This search asks at which number of layers the ionisation energy of MoS2 (P6_3/mmc) reaches 5.64 eV, within 0.03 eV. HSE06@PBE calculations in GPAW 26.7.0 answer it. All structures use geometries that PBE+D3(BJ) relaxed beforehand. The data set contains runs at 1, 2, 3 and 5 layers only.

The first run, at 3 layers, gives 5.49 eV.

That is too low, and one run does not show which way to go, so a second run follows at 2 layers. It gives 5.62 eV.

The target, 5.64 eV, is reached within the tolerance, and the search stops.